### Selection by maximum zone-centre phonon frequency without LO shift from crystals of space group C2/m

Target: maximum zone-centre phonon frequency without LO shift of 586 cm⁻¹ (tolerance 20 cm⁻¹). Candidates: 10 crystals of space group C2/m. Method: PET-OMat-S+D3(BJ), UPET 0.3.1, one candidate per run.

Table: bulk modulus per candidate, from earlier calculations.

```json
[
  {"candidate": "RbKLa2S4", "bulk modulus (GPa)": 39.65},
  {"candidate": "TiSn2S6", "bulk modulus (GPa)": 39.67},
  {"candidate": "Sb4Te3S3", "bulk modulus (GPa)": 31.84},
  {"candidate": "Sc3In2N5", "bulk modulus (GPa)": 186.51},
  {"candidate": "Sb2TeSeS", "bulk modulus (GPa)": 30.67},
  {"candidate": "Sn3Se4S2", "bulk modulus (GPa)": 33.82},
  {"candidate": "GeSn2Se6", "bulk modulus (GPa)": 31.40},
  {"candidate": "ScAlInN3", "bulk modulus (GPa)": 208.06},
  {"candidate": "Sc4GaInN6", "bulk modulus (GPa)": 200.94},
  {"candidate": "ScAl5N6", "bulk modulus (GPa)": 266.15}
]
```

Trend used for selection, valid for crystals of space group C2/m: a higher bulk modulus usually goes with a higher maximum zone-centre phonon frequency without LO shift, according to earlier results. ScAl5N6 is calculated first. Result: 763 cm⁻¹. Since the value is above the target, Sc3In2N5 is chosen for its lower bulk modulus (186.51 GPa). Result: 587 cm⁻¹. The crystal sought has been found, after two runs.